Finding the pressure at which AlMo3 (Pm-3n) reaches a set mean nearest-neighbour distance

This search concerns AlMo3 (Pm-3n): which pressure gives a mean nearest-neighbour distance of 2.532 Å, within 0.002 Å? Each run is a PBEsol calculation in Quantum ESPRESSO. The settings available for the runs are 0, 3, 6 and 12 GPa, and no others.

The search opens with a run at 6 GPa, which gives 2.511 Å. The current value is too low. From physics, pressure usually brings the atoms closer together. That points us to 3 GPa, and the run gives 2.521 Å. A straight line through the last two runs reaches the target at about −0.3 GPa. The nearest available setting is 0 GPa, which gives 2.531 Å. This is within the tolerance, so the search ends here.